Among 9 crystals that contain arsenic, we search for one whose mean nearest-neighbour distance equals 2.6973 Å to within 0.0200 Å. Each candidate is calculated in turn with r2SCAN+D3(BJ) in the unnamed code. Each candidate's mean atomic mass, known beforehand, appears in the table below.

```
candidate,mean atomic mass (u)
Al2AsP (R3m),40.0
GaInAsP (Cm),72.6
Ge2As2O (Cmc2_1),62.2
Ga3AlAs4 (P-4m2),67.0
Al2In2As3P (Amm2),67.4
Al2GaAs2P (Cm),50.8
As3PTe6 (Pm),102.1
Sc2Bi2AsCl (P3m1),103.0
In6AsN5 (P31m),69.5
```

Within crystals that contain arsenic, earlier results link a higher mean atomic mass to a larger mean nearest-neighbour distance in most cases, which offers a guide for the search.

Starting with Al2GaAs2P, we obtain a mean nearest-neighbour distance of 2.3897 Å. Since the value is too low, we move to a crystal with a higher mean atomic mass, namely GaInAsP at 72.6 u. Its result is 2.4487 Å. That falls short of the target, which points to a higher mean atomic mass. The next candidate is As3PTe6 (102.1 u), and it yields 2.6876 Å. That crystal meets the target within the tolerance, so the search concludes here, having taken three runs.